# The Fermi velocity of Li2GaAu (F-43m) versus the pressure, and where it meets the target

The question is at which pressure the Fermi velocity of Li2GaAu (F-43m) reaches 10.40 ×10⁵ m/s, within 0.04 ×10⁵ m/s. I answered it with calculations using PBEsol in GPAW. The available runs are at 0, 5, 10 and 15 GPa, and computing at any other setting was not possible.

A first run at 15 GPa yields 11.21 ×10⁵ m/s. With the first run at the end of the range already too high, the search could only move one way. Running 5 GPa gave 10.78 ×10⁵ m/s. From a linear estimate through the last two runs, the target should be near -3.8 GPa. The closest available setting, 0 GPa, gives 10.42 ×10⁵ m/s. Close enough: the result is within tolerance, and three runs were needed in total.

The full list of runs, kept in the order they were carried out, is below.

| pressure (GPa) | mean Fermi velocity (×10⁵ m/s) |
|---|---|
| 15 | 11.21 |
| 5 | 10.78 |
| 0 | 10.42 |